# Screening crystals of space group Imm2 for a target band gap

The search covers 9 crystals of space group Imm2. Sought: a band gap of 2.261 eV within 0.060 eV, calculated with HSE06 in VASP, one candidate per run. Structures: relaxed with r2SCAN before these calculations. Listed below, the mean atomic mass of every candidate, known beforehand.

```
candidate,mean atomic mass (u)
Al2GaSbP2,51
Al3AsP2,36
Sc3AlInN5,35
Ga3Sb2As,88
BaSrTi2O6,42
NaLi2Lu3Rh3Sb3,103
YScInN3,48
AlIn4As5,86
Ga5Sb3As2,86
```

Guide for the search: in crystals of space group Imm2, earlier results pair a higher mean atomic mass mostly with a smaller band gap.

Starting with Ga3Sb2As, the band gap comes out as 0.757 eV.

A lower mean atomic mass should raise the result. Candidate YScInN3 (48 u) gives 2.272 eV.

This crystal is the one sought. Search complete.